# Adjusting pressure to reach a target melting point in PdPb2 (I4/mcm)

The question is at which pressure the melting point of PdPb2 (I4/mcm) reaches 785.8 K, within 7.0 K. We answer it with PBEsol calculations in VASP 6.6.1. Melting was simulated with a machine-learned potential, and the result corrected to PBEsol. Only the settings 0, 0.5, 1 and 2 GPa can be used here, so any value in between has to be judged from these runs.

Starting at 0.5 GPa, we obtain 760.3 K. This falls short of the target, but the direction of change is not yet known. A run at 2 GPa gives 871.0 K.

A straight line through the last two runs reaches the target at about 0.85 GPa. The nearest available setting is 1 GPa, which gives 784.2 K. That result is close enough to the target, and the search ends.